This report tracks a search for the biaxial strain in the (001) plane that brings the mean nearest-neighbour distance of ScVO4 (I4_1/amd) to 1.773 Å within 0.001 Å, using PBEsol in Quantum ESPRESSO. Calculations can be run at 0, +1, +2 and +3 % and at no other settings.

At +1 %, the first run gives 1.779 Å.

So far the result is too high, and stretching a crystal usually moves its atoms apart. The search therefore moves to 0 %, giving 1.773 Å.

The result meets the target of 1.773 Å within tolerance, and the search is complete.